The effective hole mass of crystals that contain fluorine: a search for a target value

We search among 11 crystals that contain fluorine for one whose effective hole mass equals 0.430 mₑ to within 0.100 mₑ. Each candidate is calculated in turn, using PBEsol in GPAW. Each candidate's band gap is available from earlier calculations, and the table that follows sets these values side by side.

```json
[
  {"candidate": "SrZnH2F2", "structure": "Cmmm", "band gap (eV)": 0.58},
  {"candidate": "MgZnH2F2", "structure": "Cmmm", "band gap (eV)": 0.85},
  {"candidate": "CsGeI2F", "structure": "P4/mmm", "band gap (eV)": 0.51},
  {"candidate": "MgHgHF3", "structure": "Cmcm", "band gap (eV)": 2.87},
  {"candidate": "Na2PdF6", "structure": "Fm-3m", "band gap (eV)": 2.03},
  {"candidate": "Ca4H7F", "structure": "P-43m", "band gap (eV)": 0.88},
  {"candidate": "Sr3ZnHF7", "structure": "Amm2", "band gap (eV)": 2.81},
  {"candidate": "Mg2Zn2OF6", "structure": "Pmmn", "band gap (eV)": 3.69},
  {"candidate": "CdPbF4", "structure": "P4/mmm", "band gap (eV)": 2.85},
  {"candidate": "CsHfTlF6", "structure": "P3m1", "band gap (eV)": 5.78},
  {"candidate": "SnF2", "structure": "P2_12_12_1", "band gap (eV)": 3.13}
]
```

Among crystals that contain fluorine, a larger band gap has mostly gone together with a larger effective hole mass in earlier results, and the search uses this to decide which candidate to try. For the first candidate, Mg2Zn2OF6, the effective hole mass is found to be 2.711 mₑ. Since the value lies above the target, we turn to a crystal with a smaller band gap, namely SrZnH2F2 with 0.58 eV, and obtain 0.394 mₑ. Because this result meets the target of 0.430 mₑ within the tolerance, this crystal is the one the search was after.